Finding the pressure that gives SrHfAl2O6 (R32) its target lattice parameter c

Task for SrHfAl2O6 (R32): tune the pressure until the lattice parameter c hits 12.7140 Å, within 0.0200 Å. All runs use r2SCAN in VASP. The only settings we can calculate are 0, 4, 8 and 16 GPa.

The run at 0 GPa gives 12.7632 Å.

We know that pressure usually shortens the lattice parameters. With the value too high, the next setting is 4 GPa, and it returns 12.6546 Å. Neither 0 GPa nor 4 GPa gives a result within the tolerance of the target value, although 12.7140 Å lies between them and the two settings are neighbours. 0 GPa is closer, at 12.7632 Å. Drawing a straight line between the two results, the target falls at about 1.8 GPa.